We want to find the pressure at which TiSi (Cmmm) has a lattice parameter c of 3.792 Å, with a tolerance of 0.003 Å. To do this, we run r2SCAN calculations in VASP 6.6.1 at several settings. Runs were not possible at arbitrary settings. We could use 0, 2.5, 5 and 7.5 GPa and no others.

We begin at 2.5 GPa and obtain 3.797 Å. The result so far is too high. Since pressure usually shortens the lattice parameters, the next setting should lie on the side that corrects this, so we ran 7.5 GPa, which gave 3.771 Å. Since the target falls between what we got at 2.5 GPa and at 7.5 GPa, the next run is at 5 GPa, in between. The result is 3.784 Å. Neither 2.5 GPa nor 5 GPa gives a result within the tolerance, although the target of 3.792 Å lies between them and they are neighbours among the available settings. We therefore take 2.5 GPa as the closest, with 3.797 Å. If the result changed linearly between the two, the target would be reached at about 3.5 GPa.